We search 10 crystals of space group I-4m2 for a minimum direct gap of 0.770 eV within 0.060 eV, computing one candidate at a time with RPBE in GPAW 26.7.0.

We start from known values. The next table gives the mean nearest-neighbour distance of each candidate from earlier work.

| candidate | mean nearest-neighbour distance (Å) |
|---|---|
| ZnCd2Te3 | 2.8134 |
| Al2InSbP2 | 2.5145 |
| AlGa2N3 | 1.9640 |
| Al2InSbAs2 | 2.5932 |
| AlGa2P3 | 2.4098 |
| Al2InSb3 | 2.7504 |
| Al2InAs3 | 2.5402 |
| HfTiO4 | 2.0140 |
| AlGa2As3 | 2.5109 |
| ZnCd2Se3 | 2.6244 |

For crystals of space group I-4m2, previous calculations show that mean nearest-neighbour distance and minimum direct gap mostly move in opposite directions. A larger mean nearest-neighbour distance thus points to a smaller minimum direct gap, and we choose accordingly.

For AlGa2P3, the first candidate, you obtain 1.735 eV.

Too high, so you choose Al2InSb3, whose mean nearest-neighbour distance is larger at 2.7504 Å. The calculation gives 0.524 eV.

A straight line through the two latest results reaches the target at a mean nearest-neighbour distance of about 2.6812 Å. The best match left is ZnCd2Se3 (2.6244 Å), and it yields 0.687 eV.

The last two points suggest, on a straight line, a mean nearest-neighbour distance of roughly 2.5602 Å. Among the remaining crystals Al2InAs3 is closest, at 2.5402 Å. Its result is 0.804 eV.

The value is close enough to 0.770 eV, so this crystal is the answer.